The mean nearest-neighbour distance of CaH2 (Pnma) should come to 2.2825 Å, within 0.0020 Å. Runs with PET-OMat-S in UPET search for the biaxial strain in the (010) plane that gives it. Settings are limited to -2.4, -1.6, -0.8 and 0 %.

First run at 0 %: 2.2920 Å. Stretching a crystal usually moves its atoms apart. With the current value too high, the next setting is −1.6 %, which yields 2.2711 Å.

The linear estimate from the last two runs is about −0.73 %, so the next run is at −0.8 %, the nearest setting: 2.2824 Å. That is close enough to the target of 2.2825 Å, and the search stops after three runs.